Among 12 films that contain tellurium, one with an ionisation energy of 4.721 eV, within 0.050 eV, was sought. Candidates were calculated one after another with PBEsol, using the unnamed plane-wave code.

The following table lists the mean nearest-neighbour distance of every candidate, as obtained in earlier calculations.

```
candidate          crystal structure                     film  mean nearest-neighbour distance (Å)
CdPb3Te4(11-20)                 R-3m                   11.2 Å                                 2.97
HfPtSn2Te8(110)                    –  11 Å, Hf at the surface                                 2.75
Pb4TeSe2S(110)                  P4mm                   15.4 Å                                 2.88
Zn3Hg3Te2Se4(100)                  –  11 Å, Te at the surface                                 2.50
KAgTe(100)                    P4/nmm                   14.2 Å                                 2.97
GeSn4Te5(100)                     I4                   19.7 Å                                 2.93
PbTe(11-20)                NiAs type                   13.5 Å                                 3.10
CdHgTeSe(11-20)                  R3m                    8.9 Å                                 2.64
Zn2CdTe3(100)                  I-4m2                   11.0 Å                                 2.63
WTeO6(10-10)                     R-3                    4.4 Å                                 1.84
CdPbTe2(11-20)                  R-3m                    9.0 Å                                 2.86
Mg2Cd3Te3Se2(010)                 Cm                    6.7 Å                                 2.63
```

The search was guided by a trend seen earlier for films that contain tellurium: where the mean nearest-neighbour distance was larger, the ionisation energy was mostly lower.

The first candidate was Pb4TeSe2S(110), whose ionisation energy came out as 4.383 eV. Since the value fell short of the target, the next candidate was HfPtSn2Te8(110), with a smaller mean nearest-neighbour distance of 2.75 Å. Its result was 4.907 eV. A straight line through the last two results put the target at a mean nearest-neighbour distance of about 2.80 Å. Of the remaining candidates, CdPbTe2(11-20) came nearest, at 2.86 Å, and it gave 4.754 eV. This crystal matched the target of 4.721 eV, and the search was ended after three runs.